The minimum optical phonon frequency of SiTe2 (Ibam) is to be brought to 45.29 cm⁻¹, within 0.50 cm⁻¹, by adjusting the biaxial strain in the (001) plane. Each setting is calculated with r2SCAN+D3(BJ) using GPAW 26.7.0. Calculations are available only at the following settings: -1.5, -0.75, 0, +0.75 and +1.5 %.

At +0.75 %, the first run yields 42.81 cm⁻¹. That falls short of the target, but one point alone does not indicate which way to go. A second run at +1.5 % gives 40.78 cm⁻¹. The last two runs, joined by a straight line, point to about -0.17 %. The nearest setting that can be used is 0 %, giving 45.05 cm⁻¹. That is close enough to 45.29 cm⁻¹, and no further runs are made. In total three runs were needed.